Calculations with r2SCAN in VASP are made for one candidate at a time, to find which of 12 crystals of space group Fmmm has a minimum direct gap of 2.98 eV within 0.20 eV. The candidates are listed below together with their formation energy, taken from earlier calculations.

```
candidate,formation energy (eV/atom)
Sc2AlIn3N6,-0.83
Cs2PdPt2Se4,-0.86
HfSiGe2Sn4O16,-2.17
SiGeO4,-2.34
SnSiO4,-2.15
Rb2Pt3S4,-0.86
Cs2Pd2PtS4,-0.91
HfSiO4,-3.24
Rb2Ni3S4,-0.89
In2TeSe,-0.46
In2TeS,-0.45
GaInTeS,-0.32
```

Among crystals of space group Fmmm, a smaller minimum direct gap is mostly seen where the formation energy is higher, according to earlier results. This guides the selection.

1. The search starts with In2TeS, giving 0.20 eV.
2. This is too low, so a crystal with a lower formation energy is taken next: SnSiO4, with -2.15 eV/atom. It gives 3.08 eV.

The target value of 2.98 eV is reached with this crystal, after two runs in total.